For La4B2N5 (C2/m), the share of N replaced by O was sought at which the calculated density of states near the Fermi level equals 0.141 states/eV per atom within 0.010 states/eV per atom. All runs used PBEsol in VASP. Runs are restricted to 0, 40, 60, 80 and 100 %.

At 80 %, the initial value is 0.346 states/eV per atom. A second run at 40 % is needed, since the first value lies above the target and says nothing about the direction. It returns 0.291 states/eV per atom. The last step went in the right direction but not far enough, so the next run is at 0 %, which gives 0.142 states/eV per atom. That is close enough to 0.141 states/eV per atom, and the search concludes after three runs.